**Screening crystals of space group R3m for a target band gap**

This memo covers a search through 10 crystals of space group R3m for a band gap of 0.53 eV, with a tolerance of 0.10 eV. I run G0W0@PBE calculations in VASP 6.6.1 on one candidate at a time. Structural relaxation was done separately, with LDA, before the calculations reported here.

The mean atomic mass of each candidate is known in advance, as listed here.

| candidate | mean atomic mass (u) |
|---|---|
| ZrTiPb2O6 | 65 |
| Al3In2As5 | 69 |
| NaYAsBr | 67 |
| MgSiN2 | 20 |
| ZrHfNi2Sn2 | 104 |
| GeTe | 100 |
| Al2SbAs | 63 |
| MgHgSe2 | 96 |
| GaIn3SbP3 | 79 |
| K2TaNbO6 | 45 |

Earlier results for crystals of space group R3m show that those with a higher mean atomic mass mostly have a smaller band gap. This relation guides the choice among the candidates.

The first candidate is GeTe, with a band gap of 0.38 eV. The value lies below the target, which points to a lower mean atomic mass. The next candidate is GaIn3SbP3, with 79 u, and it yields 0.56 eV. The result meets the target value 0.53 eV, so this is the crystal I was looking for.